### Lattice parameter c of Ga4Mo (Immm) as a function of pressure

At which pressure does the lattice parameter c of Ga4Mo (Immm) come to 7.3701 Å, within 0.0040 Å? Calculations with PBEsol, performed in VASP, are used to answer this. Calculations are available only at the following settings: 0, 2, 4 and 8 GPa.

The starting point is 8 GPa. The result there is 7.3181 Å. The value so far is too low. Since pressure usually shortens the lattice parameters, the next run uses 2 GPa, which gives 7.3724 Å. This satisfies the tolerance, and the search is concluded. By interpolation between the runs, a value of exactly 7.3701 Å corresponds to about 2.25 GPa.